### Finding the biaxial strain in the (0001) plane that gives CaZn2Sb2 (P-3m1) a target volume per atom

The aim is to find the biaxial strain in the (0001) plane at which CaZn2Sb2 (P-3m1) has a volume per atom of 23.48 Å³ (tolerance 0.07 Å³). Calculations were run with LDA in VASP. The available settings are limited to -1.5, 0, +1.5 and +3 %.

The first run, at 0 %, gives 23.95 Å³.

The current value is too high, and stretching a crystal usually gives it more volume. The search therefore continued with -1.5 %, which produced 23.51 Å³. This meets the target within the tolerance, and the search finished after two runs.